## A search among crystals of space group Fd-3m for a chosen density

The task is to identify, from 8 crystals of space group Fd-3m, a crystal whose density equals 1.73 g/cm³ within 0.10 g/cm³. I proceed candidate by candidate, calculating the density with AM05 in SIESTA 5.4.2. For each candidate the mean atomic mass is already known. It is listed in the following table.

| candidate | mean atomic mass (u) |
|---|---|
| LiAl | 16.96 |
| LiCd | 59.67 |
| AlH3 | 7.50 |
| Si3N4 | 20.04 |
| GaH3 | 18.19 |
| LiTl | 105.66 |
| LiGa | 38.33 |
| GeO2 | 34.88 |

Earlier results for crystals of space group Fd-3m show that those with a higher mean atomic mass mostly have a higher density. I use this to guide the choice of the next candidate.

The first candidate is GeO2, with a density of 2.69 g/cm³. The result is above the target. Moving to a lower mean atomic mass, I took Si3N4, at 20.04 u, which gives 3.99 g/cm³. The result for Si3N4 does not follow the rule of thumb and lies further from the target. The mean atomic mass is therefore not the only factor, and I continue. As the value is too high, I went on to AlH3, whose mean atomic mass of 7.50 u is lower. The calculation gives 1.05 g/cm³. From the last two results, a linear estimate gives a mean atomic mass of about 10.40 u for the target. The candidate left with the closest mean atomic mass is LiAl (16.96 u), and it gives 1.78 g/cm³. This crystal is the one sought, and four runs were enough to find it.